Runs with PET-MAD-S 1.6 in UPET are used to locate the biaxial strain in the (010) plane at which the strain normal to the plane of Ir3Te5Se (Cm) equals −1.1 %, within 0.1 %. Settings that can be run are limited to -1.6, -0.8, +0.8 and +1.6 %.

Run 1, at −0.8 %, gives 0.6 %. With the value too high, +0.8 % is taken next, since a crystal that is stretched in a plane usually gets thinner across it. Obtained: −0.5 %. From a linear estimate through the last two points, the target lies at about +1.67 %. The nearest setting available is +1.6 %, which gives −1.1 %. The target was −1.1 %, and this result is within tolerance. Done.

For reference, the full sequence of runs is tabulated below.

```
strain (%)	normal strain (%)
-0.8	0.6
0.8	-0.5
1.6	-1.1
```